This section seeks, among 9 crystals that contain fluorine, one whose refractive index is 1.578 within 0.020. Each candidate is calculated in turn with PBE+D3(BJ) in the unnamed code.

For each candidate, the band gap is already known from earlier calculations and is given in the following table.

```
candidate  structure  band gap (eV)
GeF4          I4/mmm           3.85
LiYI2F2          R3m           1.51
BiAsF10         P4/m           2.40
Sc2Br3F3          R3           3.03
PF5             I4/m           6.00
LiAsF4          C2/m           2.65
SnF4          I4/mmm           3.22
AsH4F         Cmc2_1           4.90
KF         rock salt           6.17
```

Earlier results for crystals that contain fluorine show that those with a larger band gap mostly have a lower refractive index. This guides the choice among the candidates. First, GeF4 is calculated, giving a refractive index of 1.502. Next comes Sc2Br3F3, chosen for its smaller band gap of 3.03 eV because the last result was too low, and it yields 1.818. According to a linear estimate from the last two results, the target lies at a band gap of about 3.65 eV. Among those left, SnF4 is nearest (3.22 eV) and gives 1.565. Here the tolerance is met, and this crystal is the one that was looked for.